We want to find, among 11 crystals with the Heusler structure, one with a minimum optical phonon frequency of 90.3 cm⁻¹, give or take 2.0 cm⁻¹. I calculate the minimum optical phonon frequency with PET-OMAD-S in UPET 0.3.1 for one candidate after the other. For reference, these are the volumes per atom of the candidates, known from earlier calculations:

| candidate | volume per atom (Å³) |
|---|---|
| ScGaNi2 | 13.231 |
| MgZnCd2 | 18.964 |
| Ta2ZnMo | 16.090 |
| LiCu2Si | 11.459 |
| Ta2HgMo | 17.389 |
| TiZnAg2 | 15.689 |
| TiHgPd2 | 15.967 |
| ScInSn2 | 24.605 |
| LiAl2Ru | 13.309 |
| Ta2CdMo | 17.324 |
| LiGa2Ir | 13.584 |

What helps here is that, for crystals with the Heusler structure, earlier results show a larger volume per atom mostly going with a lower minimum optical phonon frequency. I picked candidates on that basis.

1. The first calculation, for LiAl2Ru, gave 226.0 cm⁻¹.
2. Since the result is above the target, I moved to a larger volume per atom and took ScInSn2 (24.605 Å³), which gave 64.8 cm⁻¹.
3. The value is too low, so the next choice was MgZnCd2, whose volume per atom is smaller at 18.964 Å³. It came out at 89.1 cm⁻¹.

Since that is close enough to 90.3 cm⁻¹, this crystal is the one the search was meant to find, and the search ends after three runs.